This memo records a search for the strain along [0001] under uniaxial stress at which SiGe6Sn (P3m1) has a density of 5.14 g/cm³, within 0.01 g/cm³, using PBEsol in VASP. The set of permitted settings is -1.5, 0, +1.5 and +3 %. Runs outside this set are not possible.

At 0 %, the first result is 5.08 g/cm³. The current value is too low. Since stretching a crystal usually lowers its density, the next run uses −1.5 %. It gives 5.13 g/cm³. This satisfies the tolerance, so no further runs are needed. Total: two runs.